**A crystal with a given ionisation energy among films that contain zirconium**

Goal: an ionisation energy of 7.7 eV ± 0.1 eV among 10 films that contain zirconium. Candidates are calculated one by one (HSE06@PBE, GPAW). Before these calculations, the structures were relaxed using PBE. From earlier calculations, the candidates have the following band gaps.

```
candidate       crystal structure                   film  band gap (eV)
ZrSiC2(11-20)                 R3m                  9.9 Å          1.499
MgZrO3(11-20)                 R3c                  8.0 Å          5.271
ZrHfO4(100)                 I-4m2                  6.0 Å          5.570
ZrO2(010)                  P2_1/c                 13.1 Å          3.496
Zr3S2O4(100)                    –  7 Å, S at the surface          2.605
ZrGeTe4(110)               Cmc2_1                  3.8 Å          1.992
ZrSO(001)                   P2_13                  5.7 Å          3.522
Sr2ZrHfO6(001)             P2_1/c                  8.8 Å          5.103
Li2ZrO3(010)                 C2/c                  4.5 Å          3.637
ZrHf3O8(010)                 Cmmm                 10.4 Å          4.625
```

In earlier results for films that contain zirconium, band gaps and ionisation energies mostly rise together, a larger band gap going with a higher ionisation energy. This guides the choice.

1. For Sr2ZrHfO6(001), tried first, the ionisation energy comes out at 7.0 eV.
2. Too low. Next is ZrHfO4(100), whose band gap is larger (5.570 eV). Result: 7.7 eV.

The result meets 7.7 eV within the tolerance, and this crystal is the one looked for.